## Finding the thickness of a film with (100) faces that gives TiO2 (rutile) the wanted ionisation energy

The question was at which thickness of a film with (100) faces the ionisation energy of TiO2 (rutile) reached 7.851 eV, within 0.020 eV. I answered it with calculations using optB86b-vdW in VASP 6.6.1. The crystal structures had been relaxed with PBE before these calculations. I was limited to runs at 4.6, 7, 9.3 and 11.6 Å, so no intermediate settings were tried.

The starting point was 4.6 Å, and the run there gave 8.146 eV.

The result from the first run, made at an end setting, was too high. Because no setting existed past that end, the search could only continue in one direction, and 9.3 Å gave 7.862 eV.

That was within the tolerance of the target, so the search stopped there.